Strain along [111] under uniaxial stress as a route to a target density in CeO2 (fluorite)

Calculations with PBE+D3 in GPAW are used to find the strain along [111] under uniaxial stress at which CeO2 (fluorite) has a density of 7.05 g/cm³. A deviation of up to 0.01 g/cm³ is accepted. The search is limited to the settings 0, +1.5, +3 and +4.5 %, since runs are possible there and nowhere else.

At 0 %, the first value is 7.08 g/cm³. The current result is too high, and stretching a crystal usually lowers its density. The search therefore continues with +3 %, which gives 7.02 g/cm³.

A linear estimate from the last two runs points to about +1.5 %. The closest setting on offer is +1.5 %. It gives 7.05 g/cm³. That lies within the tolerance around the target of 7.05 g/cm³. The search stops here.

All runs are collected here in the order they were carried out.

| strain (%) | density (g/cm³) |
|---|---|
| 0 | 7.08 |
| 3 | 7.02 |
| 1.5 | 7.05 |